The study seeks the biaxial strain in the (100) plane at which InAuS3 (C2/c) has a density of 5.79 g/cm³, within 0.02 g/cm³. We run PBE in the unnamed plane-wave code to find it. Runs are available at -2.4, -1.2, 0, +1.2 and +2.4 % and at no other setting.

Our first run uses −2.4 % and returns 6.04 g/cm³. With the value too high, the study turns to the side that the physics favours, because stretching a crystal usually lowers its density. It runs −1.2 % and obtains 5.96 g/cm³. Drawing a straight line through the last two results places the target near +1.3 %. We take +1.2 %, the nearest setting we can use, and obtain 5.80 g/cm³. This falls inside the tolerance, and no further run is needed.